The share of Cd replaced by Zn at which the mean nearest-neighbour distance of Cd3Se2S (R3) equals 2.39 Å, to within 0.01 Å, is found by calculations in VASP with PBEsol. The calculations are restricted to the settings 0, 16.7, 66.7, 83.3 and 100 %.

The search begins at 0 %, where the value is 2.57 Å. The first run, made at the end of the available range, gave too high a value. This leaves the settings on one side only. Of these, 16.7 % is next, and it yields 2.49 Å.

Right direction, too short a step. The next run, at 83.3 %, gives 2.39 Å. This meets the target 2.39 Å within the tolerance. The search ends, having taken three runs.